# Tuning the lattice parameter b of HfTaNb2N4 (P2/m) by pressure

At which pressure does the lattice parameter b of HfTaNb2N4 (P2/m) reach 3.170 Å, within 0.001 Å? We answered this with calculations using PET-OMat-S in UPET. The available runs are restricted to 0, 2.5, 5 and 10 GPa, and intermediate settings were not computed.

A first calculation at 0 GPa yields 3.185 Å. The value so far is too high, and since pressure usually shortens the lattice parameters, the next run moved to 2.5 GPa, which gave 3.177 Å.

A linear estimate from the last two runs points to about 4.7 GPa. We used 5 GPa, as near to this as possible, and found 3.170 Å. That settles it: 5 GPa gives 3.170 Å, which meets the target.